The task is to bring the lattice parameter c of B2TeS2 (I4_1md) to 8.5455 Å, within 0.0080 Å, by changing the pressure. Each run is a PBEsol calculation in CP2K. The choice is limited to 0, 1.5, 3 and 4.5 GPa. A run at a setting in between is not possible.

The first setting is 0 GPa. It gives 8.6488 Å. The last run gives a value that is too high. The next setting follows from the fact that pressure usually shortens the lattice parameters. It is 1.5 GPa, and it gives 8.5928 Å. We draw a straight line through the last two results. It meets the target near 2.8 GPa. We run at 3 GPa, the closest setting, and get 8.5414 Å. The result lies within the tolerance of the target value. We stop.